Task: pick out, from 8 crystals of space group P-6m2, one with a net spin moment per atom of 1.880 μB (within 0.050 μB). The net spin moment per atom comes from PBEsol runs in CP2K, one crystal per run. The structures were relaxed beforehand with PBE.

Below is the density of states near the Fermi level for each candidate. These values come from earlier calculations.

```
candidate  DOS within 0.2 eV of the Fermi level (states/eV per atom)
CoCuPt2                                                        1.007
FeCo3                                                          1.032
TaCrN2                                                         0.607
Co3Cu                                                          1.015
Al3Co2Cu3                                                      0.666
Sc3Mn3Sn2                                                      0.812
CoCuRu2                                                        0.932
Al2CoCu                                                        0.681
```

Earlier work on crystals of space group P-6m2 helps here. In those crystals, the net spin moment per atom mostly rises as the density of states near the Fermi level rises. So we pick candidates accordingly. We begin with Al3Co2Cu3. It gives 0.000 μB. A higher density of states near the Fermi level should bring the value up. So we try FeCo3, at 1.032 states/eV per atom. The result is 1.850 μB. With 1.850 μB, FeCo3 is on target. We needed two runs.